The aim is to find the pressure at which ZnPbS2 (P-6m2) has a band gap of 2.51 eV, to within 0.02 eV. Calculations use PBE0@PBE in GPAW. The crystal structures were relaxed beforehand with rev-vdW-DF2. The choice of setting is limited to 0, 0.5, 1 and 1.5 GPa.

At 0.5 GPa, the first run gives 2.43 eV.

This is too low. One run does not show which way to go, so a second run is made at 1.5 GPa. It gives 2.18 eV.

Drawing a straight line through the last two results gives about 0.18 GPa. At 0 GPa, the nearest setting, the result is 2.52 eV.

This is within the tolerance, so the search ends.